## Adjustment of pressure to reach a target volume per atom in Ba3ZrTi2O9 (Cmm2)

Calculations with PET-OMat-S in UPET 0.3.1 are used to find the pressure at which the volume per atom of Ba3ZrTi2O9 (Cmm2) comes to 13.582 Å³, to within 0.050 Å³. Calculations are available only at 0, 2.5, 5, 7.5 and 10 GPa.

The search begins at 10 GPa, where the result is 13.139 Å³.

Pressure lowers the volume per atom, as is known. As the value so far is too low, the search continues with 7.5 GPa, which produces 13.335 Å³.

A straight line through the two most recent results suggests the target near 4.3 GPa. The closest available setting is at 5 GPa, and there the value is 13.552 Å³.

This is within the tolerance of the target, and the search ends here.

The following table gives all runs in the order in which they were made.

```
pressure (GPa),volume per atom (Å³)
10,13.139
7.5,13.335
5,13.552
```